# The maximum gap near the Fermi level of point defects in crystals that contain magnesium: a screening for a specified value

Among 13 point defects in crystals that contain magnesium, a crystal with a maximum gap near the Fermi level of 0.481 eV, within 0.100 eV, is sought. Candidates are calculated one after another with PBEsol, using VASP. The distance to the site's neighbours of each candidate is known from earlier calculations and is listed below.

\begin{tabular}{lrrr}
\hline
candidate & crystal structure & defect & mean distance to neighbours (Å) \\
\hline
Mg3ZnF8 & C2/m & 8.33\% Na & 2.19 \\
Ca2Mg4Bi3As & P3m1 & 8.33\% In & 3.24 \\
MgAg2SnS4 & I-4 & Bi-doped, cell of 32 atoms & 2.61 \\
MgZn2Te3 & P3m1 & Se-doped, cell of 24 atoms & 2.51 \\
MgScGaO4 & R3m & In-doped, cell of 28 atoms & 2.08 \\
Mg2ZnO3 & P-3m1 & Al-doped, cell of 24 atoms & 2.00 \\
MgO & wurtzite & Al-doped, cell of 36 atoms & 1.81 \\
MgZn4BeSe6 & P3m1 & Ag-doped, cell of 36 atoms & 2.55 \\
SrMg2N2 & P4mm & Si-doped, cell of 40 atoms & 2.74 \\
MgGa2GeN4 & Pmm2 & In-doped, +2\% biaxial strain in the (001) plane, cell of 32 atoms & 2.12 \\
Mg6SbPN2 & P4/mmm & 10\% O & 2.16 \\
Mg4TeSeS2 & Imma & As-doped, cell of 32 atoms & 2.76 \\
MgZnSe2 & P3m1 & Br-doped, −0.8\% biaxial strain in the (0001) plane, cell of 36 atoms & 2.69 \\
\hline
\end{tabular}

In earlier results for point defects in crystals that contain magnesium, the distances to the site's neighbours and maximum gaps near the Fermi level mostly move in opposite directions: a larger distance to the site's neighbours goes with a smaller maximum gap near the Fermi level. The search draws on this.

Beginning with Bi-doped MgAg2SnS4, the calculation yields a maximum gap near the Fermi level of 0.610 eV. This is above the target, so a crystal with a larger distance to the site's neighbours is taken next. The choice is Br-doped MgZnSe2, whose distance to the site's neighbours is 2.69 Å, and it gives 1.556 eV. Against the expected tendency, Br-doped MgZnSe2 takes the result further from the target. The distance to the site's neighbours evidently does not determine the outcome alone, and the search goes on. As the value is too high, a candidate with a larger distance to the site's neighbours is selected, namely As-doped Mg4TeSeS2, with 2.76 Å. Its result is 0.477 eV. This lies within the tolerance, and the crystal is accordingly the one being looked for.